ZrHf2RuN4 (Pmmm): which biaxial strain in the (001) plane gives a volume per atom of 11.511 Å³, to within 0.020 Å³? Calculations with PET-MAD-S 1.6 in UPET should answer this. The available settings are -1.6, -0.8, 0, +0.8 and +1.6 %. No runs are possible between or beyond them.

Began at 0 % and got 11.278 Å³.
As the value is too low and stretching a crystal usually gives it more volume, the search moves to +1.6 %. This gives 11.497 Å³.
This is close enough to 11.511 Å³, so the search ends here, after two runs.